### Finding the strain along [0001] under uniaxial stress that gives Hf4TiC2N3 (R3m) a chosen density

At which strain along [0001] under uniaxial stress does Hf4TiC2N3 (R3m) reach a density of 11.928 g/cm³, within 0.010 g/cm³? We answer this with r2SCAN calculations in the unnamed plane-wave code. Any run has to use one of -1.5, -0.75, 0, +0.75 and +1.5 %.

We start at 0 % and obtain 11.876 g/cm³. It is known that stretching a crystal usually lowers its density. As the current value is too low, the search moves to -1.5 % and obtains 11.979 g/cm³. A straight line through the last two runs reaches the target at about -0.76 %. The nearest available setting is -0.75 %, which gives 11.928 g/cm³. The target of 11.928 g/cm³ is thus met within the tolerance after three runs.